At which strain along [010] under uniaxial stress does the mean nearest-neighbour distance of Pb3TeSe2 (Immm) come to 3.1075 Å, within 0.0010 Å? Calculations with PET-OMat-S in UPET 0.3.1 answer this. No values are stored for settings other than -2.4, -1.6, -0.8 and 0 %.

Starting at 0 % gives a value of 3.1170 Å.
It is known that stretching a crystal usually moves its atoms apart. With the current value too high, the next setting is −0.8 %, and it gives 3.1153 Å.
That step moved in the right direction without reaching the target. A run at −1.6 %, further on, gives 3.1110 Å.
A linear estimate from the previous two runs gives about −2.25 %. Next comes −2.4 %, the nearest available setting, with 3.1045 Å.
Although the target of 3.1075 Å lies between the results for −2.4 % and −1.6 %, no available setting reaches it within the tolerance. These two settings are neighbours. The closest result belongs to −2.4 %, at 3.1045 Å, and interpolating linearly gives about −2.03 % for the target.